Searching among crystals of space group Immm for a given maximum zone-centre phonon frequency without LO shift

The task is to find, among 11 crystals of space group Immm, a crystal with a maximum zone-centre phonon frequency without LO shift of 543 cm⁻¹, to within 30 cm⁻¹. Each candidate is calculated separately with HISS in the unnamed code. Each candidate comes with a known mean atomic mass, as listed here.

| candidate | mean atomic mass (u) |
|---|---|
| HfTi2C3 | 51.71 |
| TaAl2N3O | 41.85 |
| Nb2CoSi2 | 60.18 |
| La2TaN3O | 73.83 |
| Nb2PtSi2 | 87.41 |
| PtRh2 | 133.63 |
| Lu2TaN3O | 84.13 |
| Au2Pt | 196.34 |
| PtRu2 | 132.41 |
| Nb2NiSi2 | 60.14 |
| Ti2VC3 | 30.45 |

In earlier results for crystals of space group Immm, crystals with a higher mean atomic mass mostly show a lower maximum zone-centre phonon frequency without LO shift. The choice of candidate follows this trend.

1. The search opens with La2TaN3O, whose maximum zone-centre phonon frequency without LO shift turns out to be 677 cm⁻¹.
2. That is too high, so next we pick a crystal with a higher mean atomic mass: Nb2PtSi2, at 87.41 u. It gives 530 cm⁻¹.

That is close enough to 543 cm⁻¹, and the search ends with this crystal.